The question here is which of 8 crystals of space group P-4m2 that contain phosphorus has a band gap of 0.261 eV, within 0.060 eV. The band gap is calculated with revPBE in Elk 10.4.9, one candidate at a time. The geometries used here come from an earlier relaxation with PBEsol. The candidates and their known mean atomic mass are these:

| candidate | mean atomic mass (u) |
|---|---|
| Al2AsP | 40 |
| Ga2AsP | 61 |
| In2AsP | 84 |
| AlGa2InP4 | 51 |
| AlInP2 | 51 |
| AlGa3As2P2 | 56 |
| AlSbP2 | 53 |
| GaAlP2 | 40 |

In earlier results for crystals of space group P-4m2 that contain phosphorus, the mean atomic mass and the band gap mostly move in opposite directions, those with a higher mean atomic mass having a smaller band gap. We follow this trend in choosing.

Starting with Ga2AsP, we obtain 1.207 eV.

Since the result is too high, we move to In2AsP, whose mean atomic mass of 84 u is higher. Its result is 0.235 eV.

This crystal is the one we were looking for, found after two runs.